## Step by step: setting the transverse strain of Sc2TaBiN4 (P-6m2) with the strain along [1-100] under uniaxial stress

At which strain along [1-100] under uniaxial stress does the transverse strain of Sc2TaBiN4 (P-6m2) reach 0.43 %? We allow a tolerance of 0.07 % and find the answer with PET-OMAD-S calculations in UPET. We cannot choose any setting we like here. The only ones we can run are -3, -1.5, +1.5 and +3 %.

Our first calculation is at +1.5 %, and the result is -0.35 %.
The value so far is too low. We know that a crystal that is stretched in one direction usually shrinks across it, so the next setting should lie on the side this points to. We try -3 %, which gives 0.79 %.
The last two runs define a straight line, and that line reaches the target near -1.6 %. The closest setting on offer is -1.5 %. It gives 0.41 %.
That result lies within the tolerance, and we can stop here. The search took three runs.